## Finding a target change in volume per atom among point defects in crystals that contain tellurium

Which of 10 point defects in crystals that contain tellurium has a change in volume per atom of 3.34 %, within 0.20 %? The change in volume per atom is calculated for one candidate at a time, with PET-OMat-S in UPET 0.3.1. From earlier calculations, we already have the distance to the site's neighbours for each candidate:

```
candidate    crystal structure                                            defect  mean distance to neighbours (Å)
Mg2ZnCdTe4                P3m1                        In-doped, cell of 32 atoms                           2.9472
Cd5Te2SeS2                 R3m                         I-doped, cell of 30 atoms                           3.1272
Hg6TeSe2S3                P3m1                                           8.33% P                           2.4854
CdHg2Te2Se                P3m1                        Br-doped, cell of 24 atoms                           3.1109
Cd3Hg2Te5                I-4m2                                            10% As                           2.6325
NbAu3Te4                 P-43m                        Pb-doped, cell of 32 atoms                           3.0498
ZnTe               zinc blende                        Be-doped, cell of 32 atoms                           2.4961
Mg3Cd3Te5Se               P3m1                        Sb-doped, cell of 36 atoms                           3.0266
CdTe                  wurtzite  12.5% Bi, −3% biaxial strain in the (0001) plane                           2.8554
Cd4TeSeS2                 Pmm2                        Sb-doped, cell of 32 atoms                           2.7514
```

We can use a trend here. Earlier results for point defects in crystals that contain tellurium show that the change in volume per atom is mostly larger where the distance to the site's neighbours is larger. This points to the next candidate. Candidate one is Hg6TeSe2S3 with 8.33% P. Its calculated change in volume per atom is -0.11 %. The value is below the target. Next is CdTe with 12.5% Bi, with a larger distance to the site's neighbours of 2.8554 Å. It gives 1.09 %. That is too low. So a crystal with a larger distance to the site's neighbours comes next: I-doped Cd5Te2SeS2, whose distance to the site's neighbours is 3.1272 Å. It gives 3.37 %. This is within the tolerance. It is the crystal we were looking for.